AlGa3O6 (Cm): the strain along [010] under uniaxial stress required for a prescribed transverse strain

For AlGa3O6 (Cm), we searched for the strain along [010] under uniaxial stress yielding a transverse strain of 0.5 % within 0.1 %, with each run calculated at the PET-MAD-S 1.6+D3(BJ) level in UPET. Runs can be carried out only at -2, -1, +1 and +2 %, with no intermediate settings.

At +1 %, the initial run returns -0.2 %. With the current value too low, the choice of the next setting follows from the fact that a crystal that is stretched in one direction usually shrinks across it. Accordingly, -1 % is calculated next and yields 0.2 %. From a straight line through the last two points, the target should lie at roughly -2.5 %. The run at -2 %, the nearest setting available, yields 0.5 %. The value is within the tolerance, which ends the search.